We want to find the pressure at which Y2GaInO6 (P-6m2) has a minimum direct gap of 4.44 eV, allowing a tolerance of 0.02 eV. The calculations use HSEsol in the unnamed plane-wave code. The geometries were taken from an earlier relaxation with PBEsol. Only the settings 0, 2, 4 and 8 GPa were available for the runs.

A first calculation at 0 GPa gives a value of 4.14 eV.

With the first run at the extreme setting and its value too low, there is no room to move outward. The search proceeds with 4 GPa and obtains 4.30 eV.

From a straight line through the latest two values, the target falls at roughly 7.5 GPa. Running the nearest setting, 8 GPa, gives 4.45 eV.

This lies within the tolerance, which completes the search.